We searched 14 films that contain aluminium for an ionisation energy of 6.974 eV within 0.070 eV, running r2SCAN in VASP on one candidate at a time. All structures had first been relaxed with PBEsol. The table below lists the band gap of each candidate from earlier calculations.

\begin{tabular}{lrrr}
\hline
candidate & crystal structure & film & band gap (eV) \\
\hline
Al2Ga3P5(11-20) & R3m & 5.8 Å & 0.66 \\
AlGa4P5(100) & I-4m2 & 5.8 Å & 0.61 \\
AlBAs2(11-20) & R3m & 5.5 Å & 0.60 \\
Al5Ga2N7(110) & – & 11 Å, Ga at the surface & 2.88 \\
AlGaPN(11-20) & P3m1 & 7.0 Å & 1.64 \\
Al4AsP3(11-20) & R3m & 9.8 Å & 1.19 \\
InAlN2(010) & Pna2\_1 & 16.6 Å & 1.77 \\
AlGa3As2P2(11-20) & R3m & 3.9 Å & 2.05 \\
Al2O3(0001) & R-3c & 13.0 Å & 5.72 \\
AlInCu2O4(11-20) & R-3m & 4.6 Å & 0.55 \\
AlAs(11-20) & wurtzite & 10.0 Å & 1.90 \\
Al2GaIn3As3P3(010) & Cm & 6.1 Å & 0.71 \\
Al2S3(0001) & R-3c & 5.4 Å & 2.39 \\
NaAlSi(100) & P4/nmm & 12.3 Å & 0.17 \\
\hline
\end{tabular}

Among films that contain aluminium, earlier results had shown that the ionisation energy was mostly higher where the band gap was larger. We used this to pick candidates. The ionisation energy of Al2GaIn3As3P3(010), the first candidate, was 5.420 eV. The value fell short of the target, so we moved to a larger band gap and took Al5Ga2N7(110) (2.88 eV), which gave 6.189 eV. A linear estimate from the last two results gave a band gap of about 5.10 eV. The closest remaining candidate was Al2O3(0001) (5.72 eV), which gave 6.969 eV. This was the crystal being looked for, and the search ended there.